Calculations with PBEsol, performed in GPAW, are used to find the biaxial strain in the (110) plane that brings the in-plane stress of SnO2 (rutile) to 8.31 GPa within 1.00 GPa. The settings accessible to the calculations are restricted to -2.4, -1.2, +1.2 and +2.4 %.

The first calculation, at +1.2 %, gives 5.83 GPa.

It is known that more stretching needs more tensile stress. With the value so far too low, +2.4 % was therefore calculated next, giving 10.93 GPa. The search was ended without a match. Although 8.31 GPa lies between the results of +1.2 % and +2.4 %, adjacent in the set of available settings, both deviate by more than the tolerance. The nearest value, 5.83 GPa, was obtained with +1.2 %, and interpolation places the target at about +1.8 %.